PBEsol calculations in SIESTA 5.4.2 are used to find the biaxial strain in the (0001) plane at which K4TaInCl12 (R-3m) has a minimum direct gap of 1.73 eV, to within 0.02 eV. Calculations can be done at -3, -1.5, 0, +1.5 and +3 % only.

Run 1 at -1.5 % yields 1.48 eV. Too low. One run does not show which way to go, so a second run is made at +1.5 %: 1.64 eV. Drawing a straight line through the last two results gives about +3.2 %. +3 % is the nearest setting and yields 1.72 eV. That lies close enough to the target of 1.73 eV, and the search stops here after three runs.